I searched 9 crystals of space group Fm-3m that contain tin for a volume per atom of 20.476 Å³, allowing 1.000 Å³. The calculations were made with PBEsol in Quantum ESPRESSO 7.5, one candidate after another.

Below is the mean atomic mass of every candidate, which did not need to be calculated:

| candidate | mean atomic mass (u) |
|---|---|
| Ge3Sn | 84.1 |
| Cs2SnBr6 | 96.0 |
| Cs2SnI6 | 127.3 |
| Ba2ZrSnO6 | 58.1 |
| Ca2ZrSnO6 | 38.6 |
| Sc6TlSnB2 | 61.4 |
| Rb2SnBr6 | 85.5 |
| Rb2SnI6 | 116.8 |
| LaYSn6 | 117.5 |

For crystals of space group Fm-3m that contain tin, earlier results indicate that the volume per atom is mostly larger where the mean atomic mass is higher. The choice of candidates followed this.

1. The first calculation, for Ca2ZrSnO6, gave 13.357 Å³.
2. This value is too low. A higher mean atomic mass was called for, so I chose Ba2ZrSnO6, at 58.1 u, which gave 14.332 Å³.
3. To bring the value up, the next crystal needed a higher mean atomic mass. I took Ge3Sn, with 84.1 u, and the result was 20.239 Å³.

This is the crystal I was looking for, so the search ends here.